Solution: choosing the biaxial strain in the (001) plane that gives FeCoW2O8 (P2) its wanted density

Question: which biaxial strain in the (001) plane gives FeCoW2O8 (P2) a density of 6.952 g/cm³, within 0.010 g/cm³? It is answered by runs with MACE-MPA-0 in MACE 0.3.16. Runs can be done only at 0, +1, +2 and +3 %.

A first calculation at 0 % yields 7.117 g/cm³. Here the value is too high. It is known that stretching a crystal usually lowers its density, so +1 % is chosen next. The run gives 7.036 g/cm³. By a linear estimate from the last two runs, the target lies near +2.0 %. The closest setting available, +2 %, gives 6.956 g/cm³. Since this lies within the tolerance of the target value, no further runs are needed.